Finding the biaxial strain in the (001) plane that gives Sc3TaO7 (C222_1) the density we want

Our goal here is a density of 5.526 g/cm³ for Sc3TaO7 (C222_1), within 0.010 g/cm³. We vary the biaxial strain in the (001) plane and calculate each setting with MACE-MPA-0 in MACE 0.3.16. We can only run calculations at -2, -1, 0, +1 and +2 %, so those are the settings we have to work with.

We begin with -1 %, which gives 5.461 g/cm³.

Right now we are too low. Here the physics helps: stretching a crystal usually lowers its density. That points us to -2 %, which gives 5.530 g/cm³. We are within the tolerance now, so we can stop. In total it takes two runs.